Finding the share of Ge replaced by C that gives Si3Ge3N8 (Pm) a set density

We look for the share of Ge replaced by C that brings the density of Si3Ge3N8 (Pm) to 3.71 g/cm³, to within 0.05 g/cm³, with PBEsol calculations run in GPAW 26.7.0. You can run the calculation at 0, 33.3, 66.7 and 100 %, but at no other setting.

Starting point: 0 %, giving 4.26 g/cm³. The first run used an end setting of the range and its result was too high, so only settings on one side remain. The next is 66.7 %, which gives 3.73 g/cm³. The result is close enough to 3.71 g/cm³, and the search ends here.